## Searching films that contain tin for a given electron affinity

Using r2SCAN in VASP, I calculate the electron affinity of 11 films that contain tin one by one until one comes to 4.9 eV, within 0.1 eV.

Before starting, I list the mean nearest-neighbour distance of the candidates, which earlier calculations have already provided.

```
candidate	crystal structure	film	mean nearest-neighbour distance (Å)
Rb2SnCl6(111)	Fm-3m	5.8 Å	2.66
Si4SnC(100)	Imm2	3.6 Å	2.08
Sn2SbBr(11-20)	P-6m2	4.3 Å	2.91
Cu2SnS3(010)	Cc	5.8 Å	2.28
SnSiO4(010)	Cmmm	6.4 Å	1.84
Sn2TeSe(11-20)	R-3m	4.3 Å	2.80
Ge3Sn2C(11-20)	P3m1	7.9 Å	2.28
SnPb4Te3S2(11-20)	R-3m	4.4 Å	2.85
ZnSnSb2(110)	I-42d	8.9 Å	2.68
BaSnS2(010)	P2_1/c	12.5 Å	2.69
SnO2(001)	Fd-3m	11.2 Å	2.08
```

Among films that contain tin, earlier results show that a larger mean nearest-neighbour distance mostly comes with a smaller electron affinity. So I use the mean nearest-neighbour distance to decide which candidate to try.

The first candidate is Rb2SnCl6(111), and its electron affinity comes out as 3.8 eV. Since the value is too low, I move to Cu2SnS3(010), whose mean nearest-neighbour distance is smaller at 2.28 Å. The result is 4.9 eV. That fits 4.9 eV within the tolerance, and the search ends after two runs.